Using r2SCAN in VASP 6.6.1, we look for the thickness of a film with (110) faces at which the mean nearest-neighbour distance of ScAlN2 (P4/mmm) equals 2.099 Å to within 0.002 Å. Keep in mind that calculations are available only at 6.4, 10.7, 15 and 19.3 Å, so the answer has to be one of these settings.

The first run, at 6.4 Å, gives 2.065 Å.

A value that is too low at an extreme setting leaves only one direction open. Accordingly, 10.7 Å was examined next, and it gave 2.081 Å.

The last step went the right way but not far enough, so we go further, to 19.3 Å. This gives 2.111 Å.

Since 10.7 Å and 19.3 Å bracket the target, the next run is at 15 Å, in between. We obtain 2.099 Å.

That is close enough to the target of 2.099 Å, and the search ends after four runs.